### Screening crystals of space group P6/mmm by density

The question: which of 10 crystals of space group P6/mmm has a density of 2.475 g/cm³, within 0.100 g/cm³? The density is calculated with PBE in VASP, for one candidate at a time.

The known values of mean atomic mass for the candidates are as follows.

```
candidate  mean atomic mass (u)
ZnSb2O                    81.22
Rh2Ru                    102.30
Cs4ErTe                  137.75
Be7Te                     23.84
InB5                      28.14
ZrGaH3                    32.79
MgSi3N                    24.51
Na4TmSb                   63.77
SbP2                      61.24
Zr4Cl                     80.07
```

Among crystals of space group P6/mmm, a higher mean atomic mass mostly goes with a higher density. We use this to choose the next candidate. The first candidate is Zr4Cl. Its density comes out at 5.040 g/cm³. The result is above the target. We move to ZrGaH3, with a lower mean atomic mass of 32.79 u. Its result is 3.604 g/cm³. This is above the target. Next comes Be7Te, whose mean atomic mass is lower: 23.84 u. It gives 1.833 g/cm³. A straight line through the last two results puts the target at a mean atomic mass of about 27.08 u. Of the candidates left, InB5 comes nearest, at 28.14 u, and it gave 4.264 g/cm³. That is too high. So we pick a crystal with a lower mean atomic mass: MgSi3N, whose mean atomic mass is 24.51 u. It gives 2.432 g/cm³. That is the crystal we wanted. It took five runs.